**Finding the strain along [001] under uniaxial stress that gives Si3Sn (Fmm2) the wanted volume per atom**

I want to find the strain along [001] under uniaxial stress at which Si3Sn (Fmm2) has a volume per atom of 25.68 Å³, to within 0.01 Å³. The runs use GFN1-xTB in tblite. The calculations can be set up at 0, +1, +2 and +3 %, and at no other settings.

The run at 0 % comes out at 25.45 Å³. So far the result is too low. It is known that stretching a crystal usually gives it more volume. That points to +2 % as the next setting, and it gives 25.61 Å³.

From the last two runs, a linear estimate gives +2.9 %. The closest setting available is +3 %, and it gives 25.68 Å³. With this result inside the tolerance, the search is complete after three runs.